This entry records a search for the share of Zr replaced by Pt that brings the elastic constant C13 of ZrSe2 (CdI2 type) to 34 GPa, with a tolerance of 2 GPa. Each run uses PBE+D3(BJ) in the unnamed code. Results can only be obtained for 0, 25, 75 and 100 %.

The search begins at 0 %, which gives 9 GPa.
A value below the target from the first run, taken at an end of the range, leaves only one direction open. Next in that direction is 75 %, with a result of 33 GPa.
As this is within the tolerance around the target, the search ends.